A Young's modulus of 179.0 GPa, within 6.0 GPa, is sought among 11 crystals of space group C2/m that contain phosphorus. The Young's modulus of each candidate is obtained separately from a MACE-MPA-0 calculation in MACE 0.3.16.

For each candidate the volume per atom is already known from earlier calculations, and these values are collected in the following table.

```json
[
  {"candidate": "Y4PIO4", "volume per atom (Å³)": 18.71},
  {"candidate": "Ta3Nb4P7", "volume per atom (Å³)": 15.70},
  {"candidate": "Bi4PBrO4", "volume per atom (Å³)": 20.47},
  {"candidate": "Sr2LaTaP4", "volume per atom (Å³)": 24.66},
  {"candidate": "MoP2", "volume per atom (Å³)": 14.81},
  {"candidate": "TaNb3P4", "volume per atom (Å³)": 16.32},
  {"candidate": "CaHfPd4P4", "volume per atom (Å³)": 16.26},
  {"candidate": "In4PIO4", "volume per atom (Å³)": 19.58},
  {"candidate": "YSc3In2P5N", "volume per atom (Å³)": 19.10},
  {"candidate": "TaNb4P5", "volume per atom (Å³)": 16.14},
  {"candidate": "TaNbP2", "volume per atom (Å³)": 16.28}
]
```

Earlier results for crystals of space group C2/m that contain phosphorus point to a tendency for the Young's modulus to be lower when the volume per atom is larger, and the search makes use of this.

1. The search opens with In4PIO4, for which the result is 58.4 GPa.
2. To bring the result up, a crystal with a smaller volume per atom is needed, and Ta3Nb4P7, with a volume per atom of 15.70 Å³, gives 197.0 GPa.
3. By a linear estimate from the last two results, the target corresponds to a volume per atom near 16.20 Å³. The closest remaining candidate is TaNb4P5 (16.14 Å³), which yields 169.7 GPa.

The search ends here without a match. Taken together, the results so far and the rule that guided the search place the volume per atom of the wanted crystal between 15.70 Å³ and 16.14 Å³, yet none of the untried candidates falls in that range. The closest value found was that of TaNb4P5, at 169.7 GPa.